Task for Si (P6_3/mmc): tune the pressure until the volume per atom hits 18.660 Å³, within 0.070 Å³. All runs use PBEsol in GPAW 26.7.0. The setup allows runs at 0, 2, 4 and 8 GPa and at no other settings.

We begin with 0 GPa, which yields 20.109 Å³.

We know that pressure lowers the volume per atom. With the value too high, the next setting is 2 GPa, and it returns 19.702 Å³.

We fit a straight line to the last two runs, which hits the target near 7.1 GPa. The run at 8 GPa, closest to that, gives 18.690 Å³.

The value is close enough to 18.660 Å³, so the search closes after three runs.